For LaAgO2 (R-3m), the lattice parameter c depends on the pressure. The aim is a lattice parameter c of 18.31 Å, within 0.02 Å. We calculate it with r2SCAN+D3(BJ) in VASP. The choice of setting is limited. A run can be made at 0, 2.5, 5 and 10 GPa only.

The search starts at 0 GPa, which gives 18.40 Å. The current value is too high. We recall that pressure usually shortens the lattice parameters. This points to 2.5 GPa as the next setting, and the calculation gives 18.30 Å. This lies within the tolerance of the target, so the search ends. By interpolation, the setting for exactly 18.31 Å is about 2.25 GPa.